The search covers 9 crystals of space group I4/mmm that contain copper. Target: a density of states near the Fermi level of 1.421 states/eV per atom, within 0.050 states/eV per atom. Each run is one LDA (VWN) calculation in FLEUR MaX-R8.1 for one candidate. The atomic positions and cells were first relaxed with PBEsol.

Known in advance: the mean atomic mass of each candidate. Here it is:

| candidate | mean atomic mass (u) |
|---|---|
| Co2NiCu | 60.03 |
| CoCu2 | 62.01 |
| Ni3Cu4 | 61.47 |
| Ce2CuO4 | 58.25 |
| Nd2CuO4 | 59.43 |
| TlCu2Se2 | 97.88 |
| CuAgSn | 96.71 |
| NiCuSn | 80.32 |
| Ni2Cu | 60.31 |

In crystals of space group I4/mmm that contain copper, mean atomic mass and density of states near the Fermi level mostly move in opposite directions: a higher mean atomic mass goes with a lower density of states near the Fermi level. Earlier results show this, and we use it here.

The first candidate is Ce2CuO4. Its density of states near the Fermi level comes out at 1.562 states/eV per atom.

Since the result is too high, we choose a crystal with a higher mean atomic mass. This is Ni2Cu, at 60.31 u. Its result is 1.421 states/eV per atom.

So this is the crystal we were looking for.